Task: find the biaxial strain in the (110) plane at which NaBr (rock salt) has a maximum zone-centre phonon frequency without LO shift of 155 cm⁻¹ (tolerance 1 cm⁻¹). Method: PBEsol, in Quantum ESPRESSO 7.5. Restriction: the setting is limited to -1.5, -1, -0.5 and 0 %.

First run, at 0 %: 137 cm⁻¹. The starting setting was at one end of the range, and it fell short. Hence only settings on the opposite side are left, and -1 % is tried next, giving 148 cm⁻¹. The linear estimate is about -1.64 %, and the nearest setting available is -1.5 %. It gives 155 cm⁻¹. The target is 155 cm⁻¹, and this result is within the tolerance. Total: three runs.